We look for a Debye temperature of 286.4 K, to within 20.0 K, among 12 crystals with the fluorite structure, calculating the candidates one by one with PET-OMAD-S in UPET 0.3.1. The following table summarises what earlier calculations tell us about the volume per atom of each candidate.

```
candidate  volume per atom (Å³)
NiCu2                      13.1
SiPb2                      28.4
CoSi2                      12.5
PtSi2                      15.9
PtSn2                      22.4
NiSi2                      13.1
CdF2                       13.1
SrCl2                      27.5
BaH2                       20.2
SrF2                       15.9
CaF2                       13.3
PdSi2                      15.9
```

To choose the next candidate, we rely on a trend seen in earlier results for crystals with the fluorite structure: a larger volume per atom mostly comes with a lower Debye temperature.

We start with CoSi2, which gives 582.3 K. That is too high, so next comes a crystal with a larger volume per atom: BaH2, whose volume per atom is 20.2 Å³. It gives 273.4 K. This is the crystal we were looking for, and the search ends here.